The goal is the pressure that brings the volume per atom of ZnSiN2 (P3m1) to 10.69 Å³, within 0.02 Å³. We calculate with PBE in VASP. The data set contains runs at 0, 1.5, 3, 4.5 and 6 GPa only.

Starting at 0 GPa, the calculation gives 10.77 Å³. The current value is too high, and pressure lowers the volume per atom. The search therefore continues with 3 GPa, where it finds 10.59 Å³. A straight line through the last two runs reaches the target at about 1.3 GPa. The nearest available setting is 1.5 GPa, which gives 10.68 Å³. With this result inside the tolerance, the search is complete.

The following table records all runs from this section in the order they ran.

| pressure (GPa) | volume per atom (Å³) |
|---|---|
| 0 | 10.77 |
| 3 | 10.59 |
| 1.5 | 10.68 |